We sought the share of S replaced by Se at which the density of states near the Fermi level of PbS2 (Fd-3m) reaches 0.673 states/eV per atom, within 0.010 states/eV per atom, using r2SCAN calculations in the unnamed code. Runs can be performed at 37.5, 62.5, 75 and 100 %, and at no other setting.

The initial run at 75 % resulted in 0.577 states/eV per atom. The value was too low, but one run cannot show the direction. We therefore ran a second calculation at 62.5 % and obtained 0.505 states/eV per atom. The last two runs define a straight line that meets the target at roughly 92 %. The nearest setting we could use was 100 %, and it gave 0.677 states/eV per atom. This lies within the tolerance of the target value. No further runs are needed.